Setting the band gap of GaAlN2 (P4/mmm) by varying the strain along [001] under uniaxial stress

In this section I look for the strain along [001] under uniaxial stress that brings the band gap of GaAlN2 (P4/mmm) to 1.101 eV, within 0.006 eV, with calculations done in FLEUR at the PBE level. Only the settings -3, -2, -1 and 0 % were available for the runs.

The first run, at 0 %, gives 0.978 eV. A value below the target was obtained in the first run, which used a setting at one end of the range. The search is therefore continued on the one remaining side, with -2 %. The result is 1.050 eV. A straight line through the last two runs reaches the target at about -3.4 %, so the next run was made at the nearest available setting, -3 %, which gives 1.098 eV. As this falls within the allowed deviation from 1.101 eV, the search stopped here, having taken three runs in total.

For reference, every run from this search is collected in the following table, in the order they were made.

| strain (%) | band gap (eV) |
|---|---|
| 0 | 0.978 |
| -2 | 1.050 |
| -3 | 1.098 |